This experiment searches 8 crystals of three elements for an effective hole mass of 1.3 mₑ, allowing 0.1 mₑ either way. Each candidate is calculated separately with PBEsol, using the unnamed plane-wave code.

For each candidate, the table lists the minimum direct gap obtained in earlier calculations.

\begin{tabular}{lrr}
\hline
candidate & structure & minimum direct gap (eV) \\
\hline
MgZn7O8 & Amm2 & 0.861 \\
Zn5Te2Se3 & R3m & 0.498 \\
AlGa4As5 & R3m & 0.591 \\
Zn5Se2S3 & I-4m2 & 1.618 \\
TiC2O6 & C222 & 2.890 \\
Zr4TiO10 & R-3m & 2.149 \\
ThZnSe3 & Cmcm & 0.671 \\
GaAlSb2 & Pmn2\_1 & 0.435 \\
\hline
\end{tabular}

In earlier results for crystals of three elements, those with a larger minimum direct gap mostly also had a larger effective hole mass. This trend is used to decide which candidate to try next. The first candidate is MgZn7O8, with an effective hole mass of 0.5 mₑ. The result lies below the target, which points to a larger minimum direct gap. The next candidate is Zr4TiO10, with 2.149 eV, and it gives 0.9 mₑ. Since the value is too low, the next crystal should have a larger minimum direct gap. The choice is TiC2O6, at 2.890 eV, and it yields 2.0 mₑ. The search is concluded at this step. Given the rule that guided it and the values obtained, the minimum direct gap sought lies between 2.149 eV and 2.890 eV. Among the candidates that have not been tried, there is none in this range. For comparison, the closest result was that of Zr4TiO10, at 0.9 mₑ, after three runs in total.